Which of the 8 crystals that contain rhenium reaches a density of 10.7 g/cm³, within 0.4 g/cm³? To answer this, r2SCAN calculations in the unnamed code are run for one candidate at a time. For every candidate, the known mean atomic mass is given in the following table.

| candidate | mean atomic mass (u) |
|---|---|
| SrRe (R-3m) | 136.9 |
| BaRe (CsCl type) | 161.8 |
| ZrReH (P4/nmm) | 92.8 |
| YbRe (CsCl type) | 179.6 |
| Ta4Re4H (P2) | 163.3 |
| ReP (rock salt) | 108.6 |
| Sc3ReBi (Pm-3m) | 106.0 |
| AgReF6 (R-3) | 51.0 |

Earlier results for crystals that contain rhenium show that those with a higher mean atomic mass mostly have a higher density, and this guides the choice.

Starting with YbRe, the calculation gives 15.9 g/cm³.

The value lies above the target, so the search turns to a lower mean atomic mass and takes SrRe, at 136.9 u. This gives 11.0 g/cm³.

The target of 10.7 g/cm³ is met by SrRe, at 11.0 g/cm³, after two runs.